Which value of the pressure brings La3Si2 (P4/mbm) to the wanted lattice parameter c

I wanted to find the pressure at which La3Si2 (P4/mbm) has a lattice parameter c of 4.34 Å (tolerance 0.01 Å), so I ran Quantum ESPRESSO with LDA at several settings. The settings available to me are 0, 1, 2, 3 and 4 GPa, and nothing in between.

I began with 1 GPa, which gave 4.31 Å. The last result was too low, and since pressure usually shortens the lattice parameters, 0 GPa was the sensible next setting. That run gave 4.33 Å. Close enough to the target, so I stopped here.